The question is which of 15 point defects in crystals that contain tin has a change in volume per atom of 4.23 %, within 0.30 %. The change in volume per atom is calculated with PBE+D3(BJ) in GPAW 26.7.0, one candidate at a time. For each candidate, the distance to the site's neighbours is available from earlier calculations:

```
candidate   crystal structure                                                                defect  mean distance to neighbours (Å)
Cd6SnSb                P4/mmm                                                              16.7% Pb                             3.25
TiSnS4                  P-3m1  Bi-doped, −1.2% biaxial strain in the (0001) plane, cell of 24 atoms                             2.99
SnSe2               CdI2 type                                            Cl-doped, cell of 27 atoms                             2.81
Sn2TeS3                  P3m1                                            Se-doped, cell of 24 atoms                             2.69
Sn3Se4S2                 P3m1                                                              12.5% Cl                             2.79
MoSnS4                  P-6m2                                                                25% Cl                             2.79
Sn4Te3S5                   Cm                                                              12.5% Al                             2.54
GeSn4Se5S5               P3m1                                                                25% Bi                             2.83
HfSnTeSe3                P3m1                                                              16.7% Cl                             2.87
Sn4Se5S3                   Cm                                             P-doped, cell of 24 atoms                             2.60
GeSnS4                   P3m1                                                              6.25% Cl                             2.66
ZrSnS4                   P2/m                                            Te-doped, cell of 24 atoms                             2.93
TiNbSn2S8                P3m1                                                              12.5% As                             2.63
Sn2TeSeS2                P3m1                   12.5% Bi, −0.75% biaxial strain in the (0001) plane                             2.94
Sn2Se3S                  P3m1                                            Sb-doped, cell of 24 atoms                             2.76
```

To pick the next candidate, it helps that earlier results for point defects in crystals that contain tin show the change in volume per atom mostly rising with the distance to the site's neighbours: a larger distance to the site's neighbours tends to mean a larger change in volume per atom.

I began with Sn3Se4S2 with 12.5% Cl and got a change in volume per atom of 1.60 %.

Too low. Moving to a larger distance to the site's neighbours, the next candidate is Bi-doped TiSnS4 at 2.99 Å, giving 1.45 %.

Against expectation, Bi-doped TiSnS4 lands further from the target, which shows that distance to the site's neighbours isn't the only factor. With the last result too low, Cd6SnSb with 16.7% Pb follows (distance to the site's neighbours 3.25 Å, which is larger), and it gives 4.32 %.

This crystal matches 4.23 % within tolerance, which ends the search.